**Target minimum direct gap among films with (100) faces**

This section searches 10 films with (100) faces for a minimum direct gap of 1.030 eV ± 0.200 eV. Calculations use PBE in the unnamed plane-wave code, one candidate at a time. The mean nearest-neighbour distance of each candidate is known from earlier calculations:

```
candidate      crystal structure    film  mean nearest-neighbour distance (Å)
In2O3(100)                  C2/m  12.9 Å                               2.0901
LiLaTiO4(100)             P4/nmm   3.8 Å                               1.9853
CO2(100)                P4_12_12  10.2 Å                               1.3231
Nb2S5(100)                    C2  15.6 Å                               2.2885
AuPS4(100)                   I-4   6.6 Å                               2.1191
Pb7SeS6(100)                C2/m   8.6 Å                               2.7463
Sc3GaN4(100)              I4/mmm   4.5 Å                               2.1184
Mg2SnO4(100)                Pbam  13.0 Å                               2.0163
KAlF4(100)                 I-4m2  18.3 Å                               1.8782
GaCuS2(100)               Pmn2_1   5.7 Å                               2.2407
```

Among films with (100) faces, a larger mean nearest-neighbour distance has mostly gone with a smaller minimum direct gap in earlier results, and the search uses this.

First calculated: LiLaTiO4(100), with a minimum direct gap of 3.500 eV. The value is too high. GaCuS2(100), whose mean nearest-neighbour distance is larger at 2.2407 Å, is calculated next and gives 0.995 eV. Search complete: this crystal meets 1.030 eV.